We search for the pressure that sets the volume per atom of CuAg2Sn (P3m1) to 17.81 Å³ within 0.07 Å³. Each run uses SevenNet-0 in SevenNet. Calculations are available only at 0, 2.5, 5 and 7.5 GPa.

We start at 0 GPa. This gives 18.72 Å³. The result to date is too high. The next step follows from the fact that pressure lowers the volume per atom. Setting 2.5 GPa gives 18.19 Å³. Fitting a straight line to the last two points gives roughly 4.3 GPa. The nearest setting we can use is 5 GPa. It returns 17.76 Å³. It matches 17.81 Å³ within the tolerance. The search ends after three runs.